### Adjustment of strain along [110] under uniaxial stress to set the mean nearest-neighbour distance of CdPbF4 (P4/mmm)

Target: mean nearest-neighbour distance of CdPbF4 (P4/mmm) equal to 2.461 Å ± 0.001 Å, varying the strain along [110] under uniaxial stress. Method: SevenNet-l3i5, run in SevenNet. Calculations are available only at the following settings: -1.5, 0, +1.5 and +3 %.

A first calculation at 0 % returns 2.449 Å. The setting +1.5 % is chosen next, since the value so far is too low and stretching a crystal usually moves its atoms apart. The calculation at +1.5 % gives 2.455 Å.

The linear estimate based on the last two runs is +3.0 %. At +3 %, the nearest setting available, the result is 2.462 Å. The deviation from 2.461 Å is within the tolerance. The search is complete after three runs.